The question for MoB2 (P6/mmm) is at which pressure its longitudinal speed of sound reaches 8.84 km/s, within 0.03 km/s. We answer it with PBEsol calculations in VASP 6.6.1. The setup allows runs at 0, 5, 10, 15 and 20 GPa only, and nothing in between.

At 0 GPa, the starting point, the result is 8.52 km/s. The first run already used the setting at the end of the range, and its value came out too low. Only settings on one side remain, so the next run used 5 GPa, which gave 8.68 km/s. The last two runs define a straight line that crosses the target at about 10.0 GPa. At 10 GPa, the closest setting we can use, the result is 8.84 km/s. This lies close enough to the target value of 8.84 km/s, so no further runs are needed.

All runs mentioned above appear in the table below, in the same order in which they were made.

```
pressure (GPa)  longitudinal speed of sound (km/s)
0                                             8.52
5                                             8.68
10                                            8.84
```